At what pressure does Cs2Pb2Br3Cl3 (P4mm) have a lattice parameter a of 5.694 Å, within 0.008 Å? Calculations with PBEsol in VASP 6.6.1 answer this. Of all possible settings, only 0, 0.5, 1 and 2 GPa are covered by calculations.

At 0 GPa, the starting point, the result is 5.744 Å.

So far the result is too high, and pressure usually shortens the lattice parameters. The search therefore moves to 0.5 GPa, which gives 5.698 Å. 0.5 GPa is the answer: it gives 5.698 Å, close enough to 5.694 Å, after two runs.